# Picking one of the crystals of space group C2/m by its formation energy

Goal: find which of 14 crystals of space group C2/m has a formation energy of -1.09 eV/atom, within 0.10 eV/atom. We calculate the formation energy one candidate at a time with SevenNet-l3i5 in SevenNet 0.13.0. Earlier calculations give the mean nearest-neighbour distance for each candidate, listed in the table below.

```
candidate,mean nearest-neighbour distance (Å)
Lu3In2N5,2.355
Al5In,2.847
Nb2As3,2.597
Si4Ge,2.380
VWSi4,2.579
HfO2,1.999
NaTi2BiO6,1.956
WMo2,2.739
Al2Ga,2.826
Sr2PtSeO6,1.994
HfTiGe2O8,1.943
RbKTa2O6,2.091
GaBiO3,2.051
MgSnO3,2.026
```

Earlier results for crystals of space group C2/m show that those with a larger mean nearest-neighbour distance mostly have a higher formation energy. This guides the choice of candidates.

The calculation for Al5In, our first pick, gives 0.09 eV/atom. The result lies above the target. Next is VWSi4, whose mean nearest-neighbour distance is smaller (2.579 Å), and it yields -0.40 eV/atom. We need a lower value and turn to Si4Ge, with a smaller mean nearest-neighbour distance of 2.380 Å. It returns 0.01 eV/atom. Si4Ge goes the wrong way despite its mean nearest-neighbour distance. The mean nearest-neighbour distance alone does not decide the outcome, and the search goes on. Since the value is too high, we try GaBiO3, which has a smaller mean nearest-neighbour distance (2.051 Å). Result: -1.39 eV/atom. Linear estimate: a mean nearest-neighbour distance of about 2.122 Å. Nearest remaining candidate: RbKTa2O6 (2.091 Å). Result: -2.64 eV/atom. Against expectation, RbKTa2O6 takes us further from the target. Clearly the mean nearest-neighbour distance is not the only factor. We carry on. We need a higher value and turn to Lu3In2N5, with a larger mean nearest-neighbour distance of 2.355 Å. It returns -1.06 eV/atom. This crystal is the one the search looks for, so it stops here.